# Finding the share of C replaced by F that gives HfC (rock salt) the right lattice parameter a

The aim here is to find the share of C replaced by F at which the lattice parameter a of HfC (rock salt) reaches 4.6483 Å, within 0.0004 Å. Calculations with r2SCAN in the unnamed plane-wave code provide the answer. Runs are available at 0, 3.7, 6.25 and 12.5 % and at no other settings.

The first run, at 0 %, gives 4.6405 Å. Since the opening run was already at an extreme setting and fell short, the search could only move in one direction from there. It turned next to 3.7 %, which yields 4.6470 Å.

The last step went the right way but not far enough, so the next run goes further, to 6.25 %. It gives 4.6490 Å. In the end no setting hits the mark. The neighbouring settings 3.7 % and 6.25 % give results that bracket the target of 4.6483 Å, yet neither falls within the tolerance. The closer of the two is 6.25 %, at 4.6490 Å, and a straight line between the two results would reach the target at roughly 5.4 %.